The question here is which of 16 crystals of space group I-42m has a band gap of 2.22 eV, to within 0.20 eV. I calculated the band gap of the candidates one after another with r2SCAN, using the unnamed plane-wave code. The volume per atom of every candidate is known from earlier calculations and is given in the following table.

| candidate | volume per atom (Å³) |
|---|---|
| Zr2HfTiO8 | 11.0 |
| Li2HgPbTe4 | 33.8 |
| Ni4PtRuSi6 | 13.4 |
| SrZrAl2O6 | 10.1 |
| CdCu2SiTe4 | 28.0 |
| LaGa2BiO6 | 11.6 |
| Zn2GaAgS4 | 20.5 |
| CdCu2SnTe4 | 30.2 |
| K3TaO8 | 15.0 |
| CdCu2GeTe4 | 28.7 |
| W3P | 14.5 |
| ZrSn3O8 | 11.4 |
| Zr3TiO8 | 11.1 |
| Cu2HgPbTe4 | 31.2 |
| MgCu2SiSe4 | 21.9 |
| MgCd3S4 | 24.7 |

Among crystals of space group I-42m, a larger volume per atom has in earlier calculations mostly gone together with a smaller band gap, and I relied on this to choose the next candidate.

1. I began with CdCu2SiTe4 and found a band gap of 0.74 eV.
2. The result lies below the target, which calls for a smaller volume per atom. I took Zn2GaAgS4, at 20.5 Å³, and its calculation gave 2.03 eV.

With this result inside the tolerance, I identified this crystal as the one sought.